This search looked for a crystal among 11 crystals of space group I-42m whose formation energy was −1.9831 eV/atom to within 0.1000 eV/atom. Each candidate was calculated separately with mBEEF in VASP. For each candidate, volume per atom was available from earlier calculations and is shown here.

| candidate | volume per atom (Å³) |
|---|---|
| MgCd2HgS4 | 25.02 |
| Al4CN2O | 10.70 |
| BaNa2SiSe4 | 28.48 |
| GaAgHg2Te4 | 32.59 |
| BaNa2SiS4 | 24.91 |
| Mn2AlAgO4 | 13.11 |
| ZrSn3O8 | 11.51 |
| SrCaTi2O6 | 11.67 |
| Al4SeCN2 | 13.02 |
| Zr3SnO8 | 11.48 |
| BaNa2SiTe4 | 35.98 |

Among crystals of space group I-42m, a larger volume per atom had mostly gone with a higher formation energy in earlier results, and the choice was guided by this. The first candidate was BaNa2SiSe4, with a formation energy of −1.3380 eV/atom. The value was too high. The search moved to a smaller volume per atom with BaNa2SiS4 (24.91 Å³), which gave −1.5341 eV/atom. Since the last result exceeded the target, Mn2AlAgO4 was tried next, as its volume per atom of 13.11 Å³ was smaller. It gave −2.0124 eV/atom. With a result within the tolerance around the target of −1.9831 eV/atom, this crystal was taken as the match after three runs.